The question was what strain along [100] under uniaxial stress brings the volume per atom of CdAg5Sn2 (Pmm2) to 19.022 Å³, give or take 0.003 Å³. I searched for the answer with vdW-DF-cx in SIESTA. Runs are possible only at -1, 0, +1 and +2 %.

I began with −1 %, which gave 18.946 Å³.
The last result was too low, and since stretching a crystal usually gives it more volume, 0 % was the sensible next setting. That run gave 18.977 Å³.
A linear estimate from the two latest runs gives about +1.5 %. The nearest available setting is +1 %, and there the result was 19.012 Å³.
The direction was right but the step too small, so the next run was at +2 %, which gave 19.029 Å³.
I ended without a setting that works. +1 % and +2 % are adjacent settings whose results bracket 19.022 Å³, yet both miss the tolerance. +2 % comes closest at 19.029 Å³, and interpolating linearly puts the target near +1.6 %.

Listed in the order I made them, these are all the runs mentioned above.

| strain (%) | volume per atom (Å³) |
|---|---|
| −1 | 18.946 |
| 0 | 18.977 |
| 1 | 19.012 |
| 2 | 19.029 |